**Finding the pressure at which Si2GeN4 (R3m) reaches a target minimum direct gap**

At which pressure the minimum direct gap of Si2GeN4 (R3m) comes to 3.286 eV, within 0.010 eV, is settled here by calculations with r2SCAN in VASP. Within this work, runs are possible at 0, 4, 8 and 16 GPa and at no other settings.

At 16 GPa, the first run yields 3.469 eV. A value that is too high at an end of the range leaves just one direction to go. So the search moves to 8 GPa. This run gives 3.350 eV.

From a straight line through the last two points, about 3.7 GPa should reach the target. Running at the nearest setting, 4 GPa, gives 3.287 eV. Here the tolerance is met, and the search stops after three runs in total.